Here we look for a crystal with a band gap of 2.1 eV, within 0.1 eV, among 13 films that contain gallium. One candidate at a time is calculated with r2SCAN using VASP.

From earlier calculations we already know the mean nearest-neighbour distance of each candidate. The table lists them.

```
candidate         crystal structure    film  mean nearest-neighbour distance (Å)
Al2GaSb3(010)                  Imm2   6.5 Å                               2.6655
Al5GaSb6(010)                    Cm  19.8 Å                               2.6635
AlGaIn4N6(010)                   Cm  15.3 Å                               1.9872
GaInP2(11-20)                   R3m  10.0 Å                               2.3907
AlGaInAs3(11-20)               P3m1   8.2 Å                               2.4665
GaInSb2(11-20)                  R3m   6.7 Å                               2.7012
Ga5As2P3(100)                    C2   4.4 Å                               2.5277
GaInAsN(11-20)                 P3m1   3.8 Å                               2.0306
Al3Ga2Sb5(11-20)                R3m   6.5 Å                               2.6591
MgGaAu2(10-10)             P6_3/mmc   7.6 Å                               2.6453
GaSnTe2(110)                 P4/mmm  12.2 Å                               2.9432
AlGaInN3(001)                  P2_1   9.8 Å                               1.8986
Ga2InSb3(100)                 I-4m2   8.8 Å                               2.6844
```

Since earlier results for films that contain gallium show that a larger mean nearest-neighbour distance mostly comes with a smaller band gap, the mean nearest-neighbour distance gives us a hint about where to look.

To start, we calculate Ga2InSb3(100) and obtain 0.7 eV. Because the result is too low, we choose GaInAsN(11-20), whose mean nearest-neighbour distance of 2.0306 Å is smaller. Its result is 2.1 eV. This crystal matches the target, which ends the search after two runs.